**Determining the strain along [100] under uniaxial stress needed for a given mean nearest-neighbour distance of Si9Ge (I-4m2)**

The task is to find the strain along [100] under uniaxial stress at which Si9Ge (I-4m2) has a mean nearest-neighbour distance of 2.3606 Å, allowing a deviation of 0.0004 Å. To do so, we perform calculations with PBEsol in VASP. The available settings are limited to -1.6, -0.8, 0, +0.8 and +1.6 %, and the answer must be sought among these.

The first run, at 0 %, gives 2.3589 Å. The value so far is too low. We know that stretching a crystal usually moves its atoms apart, so the next setting to try is +0.8 %. It gives 2.3604 Å. This lies within the tolerance, and we stop the search at this point.